### A wanted mean nearest-neighbour distance for InSb (zinc blende): finding the right biaxial strain in the (001) plane

A value of the biaxial strain in the (001) plane is looked for at which the mean nearest-neighbour distance of InSb (zinc blende) lies within 0.0020 Å of 2.8096 Å. The calculations are done in VASP with LDA. It should be kept in mind that runs are possible at -1.5, 0, +1.5 and +3 % and at no other settings.

The first run is made at 0 %, and a value of 2.7972 Å is obtained. A value that is too low has been obtained. As stretching a crystal usually moves its atoms apart, the next run is made at +1.5 %. This run yields 2.8096 Å. The difference from the target, 2.8096 Å, is now within the tolerance, so the search can be ended.